At which biaxial strain in the (0001) plane does the minimum direct gap of PbBi6Te10 (R-3m) reach 0.22 eV, within 0.01 eV? Calculations with optB88-vdW in CP2K 2026.2 are used to find out. The structures used here are those obtained by relaxation with PBE+D3(BJ). Calculations are available only at -2.25, -1.5, -0.75 and 0 %.

At 0 %, the starting point, the result is 0.18 eV. A value too low at the extreme setting leaves settings on one side only. Of these, −0.75 % comes next. Its result is 0.22 eV. The search ends here, after two runs. The result is within the tolerance.